Among 10 crystals of space group P4/mmm, which has a bulk modulus of 39.2 GPa, within 7.0 GPa? We calculate the bulk modulus for one candidate after another with SevenNet-0 in SevenNet. For each candidate, the volume per atom from earlier calculations is:

| candidate | volume per atom (Å³) |
|---|---|
| Al2CuIr | 13.729 |
| SrCa6Pb | 39.056 |
| BaCaV2O6 | 12.121 |
| SrCa6Si | 36.497 |
| BaHfAl2O6 | 10.766 |
| Sr6TeCN2 | 26.521 |
| Cs2SnPbF6 | 22.855 |
| SrCa6Sn | 38.263 |
| TaCo6Mo | 11.885 |
| SrCa6Ge | 37.116 |

The choice is guided by a trend seen in earlier results for crystals of space group P4/mmm: a larger volume per atom mostly comes with a lower bulk modulus.

The first candidate is SrCa6Pb. Its bulk modulus comes out as 17.7 GPa. The result falls short of the target. We therefore choose SrCa6Si, whose volume per atom is smaller (36.497 Å³), and obtain 16.7 GPa. Contrary to the expected trend, SrCa6Si lies further from the target. The volume per atom alone does not decide the outcome, and we proceed. Since the value falls short, the next candidate is Sr6TeCN2, whose volume per atom of 26.521 Å³ is smaller. The result is 40.6 GPa. This crystal is the one sought, and the search ends.